# Ca5CdO6 (Cm): adjusting strain along [100] under uniaxial stress to reach a set transverse strain

We looked for the strain along [100] under uniaxial stress at which Ca5CdO6 (Cm) has a transverse strain of 0.5 %, to within 0.1 %, using PBEsol in the unnamed plane-wave code. Calculations could be set up at -1.5, -0.75, +0.75 and +1.5 % and at no other settings.

At −0.75 %, the first calculation gave 0.2 %.

Because a crystal that is stretched in one direction usually shrinks across it and the last result was too low, the next setting followed directly: −1.5 %. Its run gave 0.5 %. That result met the target of 0.5 %, and no further runs were made.